## Finding the biaxial strain in the (010) plane that gives Ti4V3MoN4 (Pmm2) a prescribed density of states near the Fermi level

At what biaxial strain in the (010) plane does the density of states near the Fermi level of Ti4V3MoN4 (Pmm2) come to 0.764 states/eV per atom? A result within 0.008 states/eV per atom is accepted, and each run is made with LDA in SIESTA. All structures used here had been relaxed beforehand, with PBEsol. Calculations can be carried out at the following settings only: -3, -1.5, 0, +1.5 and +3 %.

A starting value of 0.608 states/eV per atom is obtained at −3 %. The first run was made at the extreme setting, and the value obtained is too low. Only settings on one side remain, so −1.5 % is taken next. It gives 0.645 states/eV per atom. The linear estimate from the last two runs is about +3.3 %. Since +3 % is the nearest available setting, it is chosen, and it gives 0.769 states/eV per atom. This is within the tolerance, and the search is ended.